## Finding the strain along [010] under uniaxial stress that gives Si5Ge (C2/m) the wanted transverse strain

We want to find the strain along [010] under uniaxial stress at which Si5Ge (C2/m) has a transverse strain of -0.51 %, within 0.05 %. The runs are done with PET-OMAD-S in UPET. Keep in mind that calculations are available only at -2, -1, +1 and +2 %, so the answer has to be one of these settings.

The calculation at -1 % comes out at 0.25 %. So far the result is too high. Recall that a crystal that is stretched in one direction usually shrinks across it. Following that, we try +1 % next and obtain -0.24 %. Drawing a straight line through the last two results, we expect the target at about +2.1 %. The nearest setting we can use is +2 %, and it gives -0.51 %. The target is met within the tolerance, and the search is complete.